Finding the biaxial strain in the (111) plane that gives CdTe (zinc blende) the wanted volume per atom

This entry searches for the biaxial strain in the (111) plane at which the volume per atom of CdTe (zinc blende) is 35.0 Å³, allowing 0.1 Å³. PBEsol calculations in Quantum ESPRESSO supply the values. The setup allows runs at -2, -1, 0, +1 and +2 %, with no settings in between or beyond these.

At 0 % the result is 34.2 Å³. The value so far is too low. Since stretching a crystal usually gives it more volume, the next run moves to +1 %, which gives 34.6 Å³. A linear estimate from the last two points puts the target near +2.0 %. I run at +2 %, the closest setting, and get 35.0 Å³. With this result inside the tolerance, the search is complete after three runs.